# Target band gap among crystals that contain tin

Which of 13 crystals that contain tin has a band gap of 0.691 eV, within 0.090 eV? I calculate the band gap with PW91 in GPAW 26.7.0, one candidate at a time. The crystal structures had been relaxed with PBE before these calculations.

The table gives the known mean atomic mass of each candidate.

```
candidate             mean atomic mass (u)
Mg2GeSnN4 (Pc)                        37.0
Mg3Si2SnN6 (P31m)                     27.7
ZrSnPb2O6 (Fm-3m)                     72.0
Ni3Cu2Ag3Sn4 (P2/m)                   91.8
SnSiO4 (R-3m)                         35.1
TiGe2SnO6 (Amm2)                      40.8
SnPbSO2 (P4/mmm)                      78.0
BaAg2SnSe4 (I222)                     98.5
SiSn (Pmma)                           73.4
BaSr2MgSn2O8 (P-3m1)                  50.2
SnC (P6_3mc)                          65.4
Cs2SnPbICl5 (Pmmm)                    89.6
SiGe6Sn5 (P31m)                       88.1
```

Among crystals that contain tin, those with a higher mean atomic mass have mostly shown a smaller band gap in earlier results. I relied on this when selecting candidates.

1. The first candidate is SnSiO4, with a band gap of 1.669 eV.
2. Too high, so next comes SnC with a higher mean atomic mass of 65.4 u, giving 0.682 eV.

This crystal meets the target of 0.691 eV, which ends the search.